Biaxial strain in the (001) plane and the minimum direct gap of BP (zinc blende)

For BP (zinc blende), the biaxial strain in the (001) plane is sought that gives a minimum direct gap of 3.90 eV to within 0.02 eV. Each setting is evaluated with G0W0@PBE in ABINIT. Before these calculations, all structures had been relaxed using PBE. Because the runs were restricted to 0, +0.8, +1.6 and +2.4 %, intermediate settings are not considered here.

At 0 %, the initial calculation yields 4.26 eV. Because the opening run at the extreme end of the range already produced a value above the target, the search could move in one direction only. At +1.6 % the result was 4.01 eV. A straight line through the last two runs reaches the target at about +2.30 %. The nearest available setting is +2.4 %, which gives 3.89 eV. With this value inside the tolerance, no further runs are needed.